# Controlling the density of ScRu (CsCl type) with the share of Sc replaced by Ti

Runs with PET-OMAD-S in UPET 0.3.1 were used to locate the share of Sc replaced by Ti at which the density of ScRu (CsCl type) equals 8.25 g/cm³ to within 0.06 g/cm³. Calculations can only be done at 0, 25, 50, 75 and 100 %.

At 75 %, the first calculation gives 8.51 g/cm³.

The result lies above the target, so a second point is needed to find the direction. At 25 % the value is 7.95 g/cm³.

A linear estimate from the last two points puts the target near 52 %. The closest setting that can be run is 50 %, and it gives 8.23 g/cm³.

The value is acceptably close to 8.25 g/cm³, so no further runs are needed.

The runs from the description above, listed in the order they were done:

| share replaced (%) | density (g/cm³) |
|---|---|
| 75 | 8.51 |
| 25 | 7.95 |
| 50 | 8.23 |